Calculations with PBE+D3(BJ) in VASP serve to find the number of layers that brings the band gap of SnSe2 (CdI2 type) to 0.646 eV, to within 0.001 eV. Calculations are available only at 1, 2, 3 and 4 layers, so the answer must be chosen from these settings.

The search begins at 4 layers with a value of 0.555 eV.

The opening run, at the outermost setting, returned a value that is too low. The remaining candidates all lie on one side of it, so 2 layers follows, with a result of 0.646 eV.

With 0.646 eV at 2 layers, the target of 0.646 eV is met after two runs.